Screening crystals that contain caesium for a wanted bulk modulus

We want to find, among 9 crystals that contain caesium, one with a bulk modulus of 21.7 GPa (within 0.5 GPa). Each candidate is calculated in turn using vdW-DF-cx in SIESTA 5.4.2.

Earlier calculations give the mean nearest-neighbour distance for every candidate, listed below.

\begin{tabular}{lrr}
\hline
candidate & structure & mean nearest-neighbour distance (Å) \\
\hline
Cs3BrCl2 & Immm & 3.476 \\
CsSnCl3 & cubic perovskite & 3.022 \\
CsSnI3 & cubic perovskite & 3.367 \\
CsRb3Cl4 & Im-3m & 3.390 \\
CsSnBr3 & cubic perovskite & 3.162 \\
CsNbSe3 & cubic perovskite & 2.785 \\
Cs3RbCl4 & Im-3m & 3.457 \\
Cs2NaYF6 & Fm-3m & 2.404 \\
CsCdSb & P4/nmm & 3.239 \\
\hline
\end{tabular}

Earlier results show that, for crystals that contain caesium, those with a larger mean nearest-neighbour distance mostly have a lower bulk modulus. The choice of candidates follows this.

First up is CsSnCl3, and its bulk modulus is 25.6 GPa. That is too high, so the next candidate should have a larger mean nearest-neighbour distance: CsSnBr3, with 3.162 Å. It gives 22.0 GPa. So this is the one, and the search ends after two runs.